Which biaxial strain in the (001) plane puts the strain normal to the plane of PdIrSi2 (Pmn2_1) at 2.875 %, within 0.300 %? Calculations with PBE in SIESTA settle it. Runs are only available at -3, -1.5, +1.5 and +3 %.

Starting at +1.5 %: -1.310 %.
The value is too low, and since a crystal that is stretched in a plane usually gets thinner across it, the next run uses -3 %. It gives 2.795 %.
That is close enough, so the search stops after two runs.